Aim: a crystal among 9 crystals of space group P-3m1 with a band gap of 0.8 eV, within 0.1 eV. Method: PBEsol in CP2K, one candidate at a time. The crystal structures were relaxed beforehand with r2SCAN.

The table lists the known mean atomic mass of each candidate.

```
candidate   mean atomic mass (u)
LaScAl2O6                  33.38
Al3NiRu2                   56.96
In2O3                      55.53
Ca3HfTi2O9                 35.90
Cu2Ag                      78.32
Ba3HfTi2O9                 55.35
Sr3HfTi2O9                 45.41
Y2O3                       45.16
LaTiAl2O6                  33.67
```

For crystals of space group P-3m1, earlier results show the mean atomic mass and the band gap mostly moving in opposite directions: a higher mean atomic mass, a smaller band gap. I choose the candidates with this in mind.

For the first candidate, Ba3HfTi2O9, the result is 2.1 eV.

With the result above the target, I go to a higher mean atomic mass and calculate Cu2Ag (78.32 u). It gives 0.0 eV.

With the result below the target, I go to a lower mean atomic mass and calculate Al3NiRu2 (56.96 u). It gives 0.0 eV.

The value is below the target. I move to In2O3, whose mean atomic mass is lower (55.53 u), and obtain 0.6 eV.

After four runs I end the search here. By the results so far and the rule I followed, the mean atomic mass of the wanted crystal should lie between 55.35 u and 55.53 u. None of the remaining candidates has a value in that range. The nearest I came was 0.6 eV, for In2O3.